Calculations with PBE in VASP 6.6.1 serve to determine the strain along [1-100] under uniaxial stress at which WMoN2 (P-3m1) reaches a Fermi velocity of 7.06 ×10⁵ m/s, within 0.01 ×10⁵ m/s. The accessible settings are limited to -4.5, -3, -1.5 and 0 %, and no intermediate values can be run.

The search starts at -4.5 %, which gives 7.00 ×10⁵ m/s.
Because the opening run used the extreme setting and fell short of the target, the remaining options all lie on one side of it. Next in line is -3 %, with a result of 7.06 ×10⁵ m/s.
This meets the target of 7.06 ×10⁵ m/s within the tolerance, and no further runs are needed after two runs.